Target formation energy of TiO2 (P6_222) and the share of Ti replaced by Sn that yields it

Calculations with PBE in Quantum ESPRESSO 7.5 determine at which share of Ti replaced by Sn the formation energy of TiO2 (P6_222) comes to −2.411 eV/atom within 0.090 eV/atom. The available settings are limited to 0, 33.3, 66.7 and 100 %.

Our starting point is 66.7 %, with a result of −1.847 eV/atom. This is too high, and a single run does not show which way to go, so we add a run at 0 %. It gives −3.023 eV/atom.

A straight line through the last two runs reaches the target at about 35 %. The nearest available setting is 33.3 %, which gives −2.440 eV/atom. This value is within the tolerance, which ends the search.